Among 9 crystals that contain strontium, we look for a Young's modulus of 171.2 GPa. A deviation of up to 9.0 GPa is accepted. Candidates are calculated one by one with MACE-MPA-0, using MACE 0.3.16. Each candidate's mean nearest-neighbour distance has been calculated before. The values are listed below.

```
candidate,structure,mean nearest-neighbour distance (Å)
SrCaCd4Sb4,C2/m,2.99
SrGeO3,cubic perovskite,2.09
Sr2HfTiO6,P4/m,2.13
BaSrAlGa7,Cm,2.78
Sr2RuSnO6,C2/m,2.13
Sr2ZrHfO6,P2_1/c,2.19
Cs2Sr2Br3Cl3,P-4m2,3.15
SrHfCO,P3m1,2.15
NaSr6LiIr2O12,R32,2.18
```

Earlier results for crystals that contain strontium show that a larger mean nearest-neighbour distance mostly goes with a lower Young's modulus. This guides the choice.

1. The search begins with SrCaCd4Sb4, which gives 35.8 GPa.
2. Too low. We move to a smaller mean nearest-neighbour distance and pick Sr2ZrHfO6, whose mean nearest-neighbour distance is 2.19 Å. This gives 217.5 GPa.
3. Too high. We move to a larger mean nearest-neighbour distance and pick BaSrAlGa7, whose mean nearest-neighbour distance is 2.78 Å. This gives 65.0 GPa.

Result: no match. By the search rule and the data so far, the mean nearest-neighbour distance should lie between 2.19 Å and 2.78 Å. The remaining candidates all fall outside this range. Closest result: Sr2ZrHfO6, with 217.5 GPa.